**Reaching a target Fermi velocity in Tc (hcp) by adjusting the strain along [1-100] under uniaxial stress**

At what strain along [1-100] under uniaxial stress does the Fermi velocity of Tc (hcp) come to 5.31 ×10⁵ m/s, within 0.02 ×10⁵ m/s? Calculations with r2SCAN in VASP answer this. The available settings are limited to -1.2, 0, +1.2 and +2.4 %.

Our first try is at +2.4 %, which gives 5.00 ×10⁵ m/s. The value from the first run, made at one end of the range of settings, is too low. The remaining candidates all lie on one side of it. Taking +1.2 % next, we get 5.14 ×10⁵ m/s. From a straight line through the previous two runs, the estimate is about -0.3 %. The next run is at 0 %, as near to it as we can get, giving 5.25 ×10⁵ m/s. Drawing a straight line through the last two results, we expect the target near -0.7 %. We take the closest available setting, -1.2 %, and get 5.31 ×10⁵ m/s. The result falls within the tolerance, so the search is finished after four runs.